### Finding a wanted volume per atom among crystals that contain silver

Using the unnamed code with PBEsol, we go through 10 crystals that contain silver, one at a time, to find a volume per atom of 12.8 Å³ within 0.9 Å³.

Here are the candidates together with their known mean atomic mass.

| candidate | structure | mean atomic mass (u) |
|---|---|---|
| LaAgSO | P4/nmm | 74 |
| ScAg | CsCl type | 76 |
| AgO | CsCl type | 62 |
| BaAg2As2 | I4/mmm | 101 |
| AgI2 | P-4m2 | 121 |
| AgI | zinc blende | 117 |
| Ag2O | Pn-3m | 77 |
| NiAgO2 | P6_3/mmc | 50 |
| CrAgSe2 | R3m | 79 |
| InAgSe2 | chalcopyrite | 95 |

Among crystals that contain silver, a higher mean atomic mass has mostly gone with a larger volume per atom in earlier results, which helps us decide what to try.

The first candidate is ScAg, with a volume per atom of 19.4 Å³.

With the result above the target, the next choice is AgO, which has a lower mean atomic mass of 62 u. Its result is 11.4 Å³.

The value falls short, so we look for a higher mean atomic mass. LaAgSO has 74 u and gives 18.0 Å³.

This search ends without a hit. The guiding rule, together with the three runs made, suggests a mean atomic mass somewhere from 62 u to 74 u, yet every candidate left to try sits outside that range. The nearest value came from AgO, at 11.4 Å³.